At which biaxial strain in the (110) plane does the in-plane stress of MnAl2Co (P4/mmm) reach -7.069 GPa, within 0.600 GPa? I answer this with PBEsol calculations in the unnamed plane-wave code. Runs are available at -2.4, -1.2, +1.2 and +2.4 % and at no other setting.

I begin with +2.4 %, which yields 5.577 GPa. With the value too high, I look at what we know: more stretching needs more tensile stress. This points me to -1.2 %, and that run gives -3.559 GPa. By a straight line through the two most recent points, the target lies at about -2.6 %. At -2.4 %, the closest setting I can use, I get -7.349 GPa. Close enough: the search finishes here, after three runs in total.